The task is to find which of 11 crystals of space group Cmmm that contain fluorine comes to a volume per atom of 11.2 Å³, allowing 0.6 Å³. The candidates are calculated with PET-MAD-S 1.6 in UPET, one at a time. The mean atomic mass of each candidate is already known and is listed in the table below.

```
candidate,mean atomic mass (u)
MgCdF4,35.5
AgPF4,35.8
AgAsF4,43.1
ZnCdF4,42.3
Cs3RbF4,70.0
MgZnF4,27.6
MgPdF4,34.5
ZnHgF4,57.0
K2YTe2F,73.5
Li2YTe2F,62.8
KAl2TlF8,37.5
```

Among crystals of space group Cmmm that contain fluorine, a higher mean atomic mass has mostly been found together with a larger volume per atom in earlier results, so this helped decide which candidate to try next. For the first candidate, MgPdF4, the calculated volume per atom is 12.4 Å³. This is too high, so the next candidate has a lower mean atomic mass: MgZnF4, with 27.6 u. It gives 11.2 Å³. Since this lies within the tolerance, this crystal is the one being searched for.